## Finding the pressure that gives ScTa2GaO8 (Imm2) a chosen volume per atom

Calculations with PBE in VASP locate the pressure at which the volume per atom of ScTa2GaO8 (Imm2) comes to 11.577 Å³, accepting a deviation of 0.030 Å³. We compute this quantity only at 0, 2.5, 5, 7.5 and 10 GPa.

A first calculation at 0 GPa gives 11.719 Å³. The value so far is too high. Since pressure lowers the volume per atom, the next run uses 5 GPa, which gives 11.438 Å³. A straight line through the last two runs reaches the target at about 2.5 GPa. The nearest available setting, 2.5 GPa, gives 11.573 Å³. With this value inside the tolerance around the target of 11.577 Å³, the search concludes.